This search goes through 15 crystals that contain carbon to find an electron–phonon coupling constant of 0.54 within 0.02. The calculations use PBEsol in the unnamed code, one candidate at a time. For each candidate, the Drude plasma energy has been calculated before. These values are summarised in the table that follows.

| candidate | structure | Drude plasma energy (eV) |
|---|---|---|
| TaVC | P3m1 | 2.58 |
| WMoGeC | P3m1 | 4.10 |
| TaNb2CN2 | P3m1 | 3.85 |
| NbAlC2 | R-3m | 4.88 |
| Ti3CN2 | Immm | 6.35 |
| Nb2SiC | P-6m2 | 3.29 |
| HfTi2C2N | I4mm | 5.03 |
| HfVMoC2 | R3m | 3.85 |
| ZrTa2C3 | I4/mmm | 6.68 |
| Nb2GaC | R-3m | 4.89 |
| Nb2W2CN | P4mm | 5.04 |
| TaW2CN2 | P-6m2 | 4.75 |
| TaSiC2 | P3m1 | 3.87 |
| HfTi2C3 | P-3m1 | 3.59 |
| Zr2Ta2CN | P3m1 | 2.85 |

We rely on a trend found in earlier results for crystals that contain carbon. A higher Drude plasma energy there mostly comes with a larger electron–phonon coupling constant. This trend informs which candidate to try.

1. Candidate 1 is HfVMoC2. Its electron–phonon coupling constant is 0.32.
2. The result is below the target. A higher Drude plasma energy is chosen next: Nb2W2CN, with 5.04 eV, which gives 0.53.

This value is within the tolerance. The search ends with this crystal, after two runs.